### Finding the share of Cl replaced by Br that gives RbCl (rock salt) a chosen transverse speed of sound

The task is to find the share of Cl replaced by Br at which the transverse speed of sound of RbCl (rock salt) reaches 1.71 km/s, within 0.01 km/s. We answer this with PBEsol calculations in VASP. The workflow can run calculations only at 0, 25, 50, 75 and 100 %.

The first run, at 75 %, gives 1.48 km/s.

The result lies below the target. A second run at 100 % is needed to find the direction, and it gives 1.42 km/s.

Moving that way made things worse, so the next run is at 50 %, on the opposite side. It yields 1.55 km/s.

The result moved toward the target without reaching it, so the next run goes further, to 25 %, and gives 1.63 km/s.

We moved in the right direction but are not there yet. Going further, to 0 %, gives 1.71 km/s.

That is close enough to 1.71 km/s to fall within the tolerance, and the search stops after five runs.